To find which of 10 crystals of space group I4_1/a had a minimum optical phonon frequency of 61 cm⁻¹ (tolerance 4 cm⁻¹), I calculated the minimum optical phonon frequency candidate by candidate using the unnamed plane-wave code with r2SCAN.

The mean atomic mass of each candidate was already known and is listed below.

| candidate | mean atomic mass (u) |
|---|---|
| MoPbO4 | 61.2 |
| CaSeO4 | 30.5 |
| ZrGeO4 | 38.0 |
| HfGeS4 | 63.2 |
| YVO4 | 34.0 |
| CaMoO4 | 33.3 |
| NbO2 | 41.6 |
| BaWO4 | 64.2 |
| BaMoO4 | 49.5 |
| SrWO4 | 55.9 |

I relied on a trend seen in earlier results for crystals of space group I4_1/a: a higher mean atomic mass mostly came with a lower minimum optical phonon frequency. The search began with SrWO4, for which I got 75 cm⁻¹. Since the value was too high, I went for MoPbO4, with a higher mean atomic mass of 61.2 u. It came out at 60 cm⁻¹. The result was within the tolerance, so the search among the crystals ended here after two runs.